Using MACE-MPA-0+D3(BJ) in MACE 0.3.16, we look for the share of Sb replaced by P that gives InSb (zinc blende) a lattice parameter a of 6.35 Å, within 0.03 Å. We are restricted to the settings 0, 25, 50, 75 and 100 %, since these are the only ones for which calculations can be run.

The first run, at 100 %, gives 5.92 Å. Because the opening run used a setting at the end of the range and fell short, every remaining candidate lies on a single side of it. We take 75 % next and obtain 6.07 Å. Drawing a straight line through the last two results, we expect the target at about 28 %. The closest setting we can use is 25 %. It gives 6.37 Å. With this result inside the tolerance, the search is complete. It took three runs.